Problem: find the share of W replaced by Mo for which the density of NbW3Se8 (Pmm2) is 7.059 g/cm³, within 0.080 g/cm³. Method: calculations with rVV10, carried out in the unnamed plane-wave code. Only the settings 0, 33.3, 66.7 and 100 % are available for the runs, so the answer has to be one of these.

The first run, at 100 %, gives 6.472 g/cm³. Next comes 66.7 %, which gives 7.028 g/cm³. It is chosen because the first run, made at the extreme setting, gave a value that was too low, so only settings on the opposite side are left to try. The search is therefore complete after two runs, with the result within the tolerance.